Finding the pressure that gives Ba2TeO (P3m1) the wanted lattice parameter a

We want the pressure at which Ba2TeO (P3m1) has a lattice parameter a of 4.39 Å, give or take 0.02 Å. I used PBE in VASP 6.6.1 to find it. The runs are limited to 0, 1.5, 3 and 4.5 GPa.

Starting at 0 GPa, I got 4.71 Å. Right now the value is too high. Since pressure usually shortens the lattice parameters, I moved to 3 GPa. The value there is 4.47 Å. The linear estimate from the last two runs is about 4.0 GPa. I used 4.5 GPa, the closest setting, and got 4.38 Å. That is within the tolerance, so the search stops here.